Search over 9 crystals that contain phosphorus for a density of 11.9 g/cm³ within 0.1 g/cm³. Method: PBE in VASP, one candidate per run.

The mean atomic mass, already known, is listed for each candidate:

| candidate | structure | mean atomic mass (u) |
|---|---|---|
| Si2Ge2P | P6/mmm | 46 |
| RbP2 | fluorite | 49 |
| Be3P | R-3c | 15 |
| TbIr2P | P4/mmm | 144 |
| Ga3InP4 | P-4m2 | 56 |
| BPO4 | I-4 | 18 |
| Al5P2 | C2 | 28 |
| MgSbP | P-3m1 | 59 |
| InP | Pmma | 73 |

Among crystals that contain phosphorus, a higher mean atomic mass has mostly gone with a higher density in earlier results, and the choice follows this.

First: MgSbP, giving 3.9 g/cm³.

Below the target, so a higher mean atomic mass is needed: TbIr2P, at 144 u, gives 12.0 g/cm³.

So this crystal is the one sought.